Which of the crystals that contain tin reaches the wanted maximum zone-centre phonon frequency without LO shift

The aim here is to find which of 11 crystals that contain tin has a maximum zone-centre phonon frequency without LO shift of 846.47 cm⁻¹ within 30.00 cm⁻¹, calculating the maximum zone-centre phonon frequency without LO shift with MACE-MPA-0 in MACE for one candidate at a time.

Earlier calculations give the volume per atom of every candidate, and these values are collected in the following table.

| candidate | structure | volume per atom (Å³) |
|---|---|---|
| Ni3SnBi | P-6m2 | 16.826 |
| HfZn2SnO6 | P2_1/c | 11.502 |
| ZnAu2SnS4 | I-42m | 23.167 |
| SnAs2Te2S2 | I-4m2 | 25.724 |
| WSnO5 | Amm2 | 14.492 |
| ZrHfSnPbO6 | F-43m | 14.531 |
| ZnSn2S3 | P3m1 | 30.314 |
| HgSnPb2Te4 | P2/m | 33.028 |
| LiAlSn2O6 | R3 | 10.930 |
| Sr2Zr3SnO9 | P4/mmm | 14.745 |
| Au3PdSn4 | P-3m1 | 22.974 |

Among crystals that contain tin, a larger volume per atom has mostly gone along with a lower maximum zone-centre phonon frequency without LO shift in earlier results, which served as a guide in this search.

HgSnPb2Te4 is taken first, and its maximum zone-centre phonon frequency without LO shift comes to 101.42 cm⁻¹.

The value is too low, which points to a crystal with a smaller volume per atom, and WSnO5, whose volume per atom is 14.492 Å³, yields 838.11 cm⁻¹.

The value is close enough to 846.47 cm⁻¹ to identify this crystal as the one sought, after two runs.